Task: among 12 crystals that contain germanium, find one whose maximum zone-centre phonon frequency without LO shift is 253.5 cm⁻¹, within 20.0 cm⁻¹. Candidates are computed one after another. We use SevenNet-0 in SevenNet 0.13.0. The table gives the volume per atom for each candidate. These values come from earlier calculations.

```
candidate,volume per atom (Å³)
W2MoSi3Ge3 (Cm),14.5
Ni7PtSiGe7 (Cm),13.8
Mn6GeSnC2 (P4/mmm),11.4
TiGe (zinc blende),24.8
SiGe (P3m1),21.9
HfSi2GeO8 (I-4),9.5
ZrHfGe2 (P4/mmm),20.5
HfGeO4 (Cmmm),11.2
KGeI2Br (P4/mmm),38.7
TaSi3Ge4 (P-43m),22.9
ScZn2Ge (P4/mmm),16.9
Ni4Si3Ge (Pm),12.6
```

Earlier results for crystals that contain germanium show a pattern. Those with a larger volume per atom mostly have a lower maximum zone-centre phonon frequency without LO shift. This guides the choice.

The first calculation is for SiGe. It yields 367.7 cm⁻¹.

This is too high. So a crystal with a larger volume per atom comes next. That is TaSi3Ge4, with a volume per atom of 22.9 Å³. It gives 326.6 cm⁻¹.

Too high. The next candidate needs a larger volume per atom. We take TiGe, at 24.8 Å³. The result is 260.4 cm⁻¹.

This crystal meets the target of 253.5 cm⁻¹. The search stops here.